Using PBE in VASP, the volume per atom was computed candidate by candidate to find, among 10 crystals of the Cu3Au type, one at 48.59 Å³ within 1.00 Å³.

The table below gives the known mean atomic mass of each candidate.

```
candidate	mean atomic mass (u)
Si3N	25
KEu3	124
Cs3Ru	125
Pd3Cl	89
Be3H	7
EuBe3	45
NaZr3	74
NbSb3	115
Zn3P	57
BaAl3	55
```

Among crystals of the Cu3Au type, a higher mean atomic mass had mostly gone with a larger volume per atom in earlier results, and this was used to select the next candidate.

1. We began with BaAl3, which gave 25.57 Å³.
2. To raise the result, we selected KEu3, whose mean atomic mass of 124 u was higher, and obtained 48.92 Å³.

This crystal was accordingly the one sought, and no further candidates were examined after two runs.